**Locating the biaxial strain in the (001) plane at which LiI (rock salt) reaches a set density**

The question for LiI (rock salt) is which biaxial strain in the (001) plane gives a density of 4.42 g/cm³ within 0.01 g/cm³. Runs with PBEsol in VASP settle it. Only the settings -1.5, -0.75, 0, +0.75 and +1.5 % can be computed, and the search is restricted to them.

The first run, at 0 %, gives 4.32 g/cm³. Setting -0.75 % is tried next and gives 4.37 g/cm³. The choice follows from the last result being too low, since stretching a crystal usually lowers its density. A linear estimate from the last two runs puts the target near -1.50 %. We run at -1.5 %, the closest available setting, and obtain 4.42 g/cm³. With this, the target is met and the search is complete.